The question was which of 10 platinum-doped crystals had a change in volume per atom of -0.459 %, within 0.100 %. We calculated the change in volume per atom one candidate at a time, with PBEsol in VASP. From earlier calculations we already had the distance to the site's neighbours of each candidate, listed below.

```
candidate   crystal structure                      defect  mean distance to neighbours (Å)
ZrO2                   P2_1/c  Pt-doped, cell of 24 atoms                           2.1592
PdSe2                    Pa-3  Pt-doped, cell of 24 atoms                           2.5480
NbCo2             cubic Laves  Pt-doped, cell of 24 atoms                           2.4423
Ni3Cu3Sn2                Pmm2  Pt-doped, cell of 32 atoms                           2.6963
AlGaAu                   R-3m  Pt-doped, cell of 24 atoms                           2.5483
NiRuGe2                Pmn2_1  Pt-doped, cell of 32 atoms                           2.5123
TiNiSi4                P4/mmm  Pt-doped, cell of 24 atoms                           2.4579
BaHfAl6Ni4             P6/mmm  Pt-doped, cell of 36 atoms                           2.5994
Li3MnO2F2                Cmmm  Pt-doped, cell of 32 atoms                           1.9976
Au                        fcc  Pt-doped, cell of 27 atoms                           2.8684
```

Among platinum-doped crystals, earlier results showed a larger distance to the site's neighbours mostly going with a smaller change in volume per atom, and that guided which candidate we picked.

1. The first candidate was Pt-doped ZrO2, and its change in volume per atom came out as -0.191 %.
2. The value was too high. Next came Pt-doped NbCo2, a crystal with a larger distance to the site's neighbours (2.4423 Å), and it gave 2.154 %.
3. Pt-doped NbCo2 broke the rule of thumb and moved away from the target, so more than distance to the site's neighbours was at play. The search went on. To bring the value down, the next pick had a larger distance to the site's neighbours. It was Pt-doped Au, whose distance to the site's neighbours was 2.8684 Å, and the result was -0.493 %.

This was the crystal we wanted, so we stopped there.